## Searching crystals of four elements for a given bulk modulus

This search goes through 15 crystals of four elements for a bulk modulus of 118 GPa, within 5 GPa. SevenNet-0+D3(BJ) calculations in SevenNet treat one candidate at a time.

Below is the formation energy for each candidate, as found in earlier calculations.

```
candidate,structure,formation energy (eV/atom)
ZrPbI2O2,P4mm,-1.9201
InSbTe2S,R3m,-0.3295
CaZrI2O2,P4mm,-2.6101
Mg2Zn2CdO5,R3m,-1.8642
BiSbTeSe2,C2/m,-0.2890
Sc2AsPO8,I-4m2,-2.6708
Y2SiGeO7,Cm,-3.0069
ZrSiN2O,Cc,-1.8143
HfSn3SeS7,Pm,-0.7953
Al2Ga2InP5,Imm2,-0.4259
KLaHf2O6,Pmm2,-3.4163
BiSbTeSe2,P2/m,-0.2901
AlGa2InO6,R3,-2.1352
Sc2AlGaO6,Cm,-3.0130
ZrHf2SnS8,I-42m,-1.2971
```

In earlier results for crystals of four elements, formation energy and bulk modulus mostly move in opposite directions. A candidate with a higher formation energy is therefore expected to have a lower bulk modulus.

For InSbTe2S, the first candidate, the bulk modulus comes out as 42 GPa.

Below the target. Mg2Zn2CdO5 has a lower formation energy, -1.8642 eV/atom, and gives 119 GPa.

That matches 118 GPa within the tolerance. The search stops after two runs.